Selecting from crystals that contain niobium by maximum zone-centre phonon frequency without LO shift

Among 10 crystals that contain niobium, we looked for a maximum zone-centre phonon frequency without LO shift of 192 cm⁻¹, within 10 cm⁻¹. The maximum zone-centre phonon frequency without LO shift was computed with optB88-vdW in CP2K 2026.2 for one candidate at a time.

The candidates and their mean nearest-neighbour distance, taken from earlier calculations, are given below.

| candidate | structure | mean nearest-neighbour distance (Å) |
|---|---|---|
| NbSe2 | R3m | 2.6342 |
| HfTiNbN3 | P3m1 | 2.1790 |
| KNbO3 | R3m | 2.0919 |
| NbC | rock salt | 2.2539 |
| NbN | rock salt | 2.2221 |
| NbRu3 | Cu3Au type | 2.7657 |
| NbSnS4 | P-6m2 | 2.5726 |
| NbWSe2S2 | P3m1 | 2.5022 |
| NbMo | CsCl type | 2.8032 |
| NbAs | WC type | 2.6535 |

Earlier results for crystals that contain niobium show that those with a larger mean nearest-neighbour distance mostly have a lower maximum zone-centre phonon frequency without LO shift. We used this to guide the choice.

1. For NbAs, the first candidate, the maximum zone-centre phonon frequency without LO shift is 251 cm⁻¹.
2. The value is too high. The next candidate, NbRu3, has a larger mean nearest-neighbour distance of 2.7657 Å and gives 195 cm⁻¹.

This is the crystal that was sought.